**Screening crystals of space group P4/mmm that contain tantalum for a prescribed density of states near the Fermi level**

We search 9 crystals of space group P4/mmm that contain tantalum for a density of states near the Fermi level of 1.28 states/eV per atom, allowing a tolerance of 0.04 states/eV per atom. Each candidate is treated individually with FLEUR at the PBEsol level. The geometries used here were obtained from an earlier relaxation with PBE.

Known values of mean atomic mass for the candidates are given below.

```
candidate	mean atomic mass (u)
TiTa	114.4
TaNbSi2	82.5
TiTaC2	63.2
ZrTaC2	74.0
TaNbSiC	78.5
TaNbC2	74.5
TiTaAg2	111.1
TaNbGe2	104.8
TiTaMo6	100.6
```

As earlier results for crystals of space group P4/mmm that contain tantalum show, candidates whose mean atomic mass is higher usually have a density of states near the Fermi level that is higher as well. The search is steered by this trend.

1. We begin with TaNbC2, for which the density of states near the Fermi level comes out as 0.34 states/eV per atom.
2. With the result too low, TiTa is selected for its higher mean atomic mass (114.4 u). Its calculated value is 1.60 states/eV per atom.
3. The linear estimate based on the preceding two results gives a mean atomic mass of roughly 104.3 u. We therefore calculate TaNbGe2 (104.8 u), the closest remaining candidate, and obtain 0.70 states/eV per atom.
4. A straight line through the last two results places the target at a mean atomic mass of about 111.0 u. Among the remaining candidates, TiTaAg2 (111.1 u) comes closest and gives 1.01 states/eV per atom.

The search thus closes without a result. Within the framework of the guiding rule, the results indicate that the wanted crystal should have a mean atomic mass from 111.1 u to 114.4 u, a range that contains none of the untried candidates. The closest result, obtained for TiTaAg2, was 1.01 states/eV per atom.